Exercise: the biaxial strain in the (0001) plane that gives GaInSb2 (R3m) a chosen mean nearest-neighbour distance

Exercise: at which biaxial strain in the (0001) plane does the mean nearest-neighbour distance of GaInSb2 (R3m) reach 2.7058 Å, within 0.0010 Å? Calculations with r2SCAN in VASP answer this. The available settings are limited to -1.5, -0.75, 0, +0.75 and +1.5 %.

We begin at −1.5 % and obtain 2.6912 Å. The value is too low. We know that stretching a crystal usually moves its atoms apart, so 0 % is the setting to try, and it yields 2.7052 Å. This matches 2.7058 Å within the tolerance, which ends the search.